Screening crystals that contain nickel for a target mean nearest-neighbour distance

Using VASP with LDA, the mean nearest-neighbour distance is calculated for one of 9 crystals that contain nickel after another, until one comes within 0.0070 Å of 2.4427 Å.

Below is the mean atomic mass of each candidate, known beforehand.

```
candidate,structure,mean atomic mass (u)
Al2Ni,P-3m1,37.6
CoNi6Pt7,C2/m,126.9
NiPtMo2,Pmmm,111.4
Al4Ni8BiSb3,Cm,72.0
CrNi4,I4/m,57.4
ZnGaNiBi,P3m1,100.7
YNi2Pt3,Cmmm,131.9
NiIr2Si6,Immm,68.0
Co2NiGe6,P-3m1,68.0
```

Among crystals that contain nickel, a higher mean atomic mass has mostly gone with a larger mean nearest-neighbour distance in earlier results. That is a useful guide for picking the next candidate. The first crystal calculated is NiIr2Si6. Its mean nearest-neighbour distance is 2.3611 Å. The value falls short, so the search turns to ZnGaNiBi, whose mean atomic mass is higher at 100.7 u. Its result is 2.4386 Å. That matches 2.4427 Å within the tolerance, so this crystal is the one sought, found after two runs.